We ask at which biaxial strain in the (0001) plane the volume per atom of NbMo3S8 (P-6m2) reaches 17.75 Å³, within 0.09 Å³. PBE+D3(BJ) calculations in VASP 6.6.1 answer this. Calculations are available only at -3, -1.5, 0, +1.5 and +3 %.

Run one uses 0 % and gives 17.56 Å³. The current result is too low. It is known that stretching a crystal usually gives it more volume. The search therefore moves to +1.5 %, which gives 18.00 Å³. Between the neighbouring settings 0 % and +1.5 %, the result passes through the target of 17.75 Å³. Neither setting is within the tolerance. The nearest result is 17.56 Å³ at 0 %. By linear interpolation, the target would be reached at about +0.6 %.